## How I found the share of Sr replaced by Ca for a chosen Debye temperature in Sr (fcc)

Here the goal is a Debye temperature of 190.5 K for Sr (fcc), to within 4.0 K, by adjusting the share of Sr replaced by Ca. I did the calculations with PBE in the unnamed plane-wave code. My runs are limited to 0, 33.3, 66.7, 83.3 and 100 %, with nothing in between.

I started at 0 % and got 132.9 K.

A run at one limit of the range gave a value that is too low. The search can only move inward from there. Next comes 66.7 %, with a result of 172.7 K.

The straight line through the last two results hits the target around 97 %. The closest setting is 100 %, and that gives 216.0 K.

Fitting a straight line to the last two points puts the target near 80 %, so I ran the closest available setting, 83.3 %, and got 191.8 K.

That meets the target within the tolerance, after four runs.

To sum up, here is each run in the sequence I carried them out:

```
share replaced (%)  elastic Debye temperature (K)
0                                           132.9
66.7                                        172.7
100                                         216.0
83.3                                        191.8
```